# Finding the biaxial strain in its plane that gives MoSeS (single layer) a target mean nearest-neighbour distance

The task is to find the biaxial strain in its plane that gives MoSeS (single layer) a mean nearest-neighbour distance of 2.4996 Å, to within 0.0030 Å. The runs use PET-MAD-S 1.6 in UPET. Calculations are available only at the following settings: 0, +1.5, +3 and +6 %.

The search begins at 0 %, with a result of 2.4465 Å. The value so far is too low. Since stretching a crystal usually moves its atoms apart, the next run moves to +3 %, which gives 2.4717 Å.

A straight line through the last two runs reaches the target at about +6.3 %. The nearest available setting is +6 %, which gives 2.4989 Å. That falls within the tolerance, which ends the search. It took three runs in total.